For Ba2SI2 (Ibam), the strain along [010] under uniaxial stress is varied until the mean nearest-neighbour distance is 3.231 Å within 0.002 Å. All runs use PBE in VASP. The available settings are limited to -3, -1.5, 0, +1.5 and +3 %.

The search starts at 0 %, with a result of 3.210 Å. The value so far is too low. Since stretching a crystal usually moves its atoms apart, the next run uses +1.5 %, which gives 3.221 Å. A straight line through the last two runs reaches the target at about +2.9 %. The nearest available setting, +3 %, gives 3.232 Å. The result is within the tolerance, and the search stops.